Finding the biaxial strain in the (001) plane for a target minimum optical phonon frequency in GeSn (zinc blende)

The question is at which biaxial strain in the (001) plane the minimum optical phonon frequency of GeSn (zinc blende) reaches 230 cm⁻¹, within 1 cm⁻¹. Calculations with PET-OMAD-S in UPET 0.3.1 answer it. We can run calculations at the following settings only: -3, -1.5, +1.5 and +3 %.

At -3 %, the first run gives 233 cm⁻¹.

With the starting setting at the edge of what is available and its result above the target, the search can only proceed in one direction. It moves to -1.5 %, where the calculation returns 230 cm⁻¹.

This value is close enough to 230 cm⁻¹. The search ends after two runs.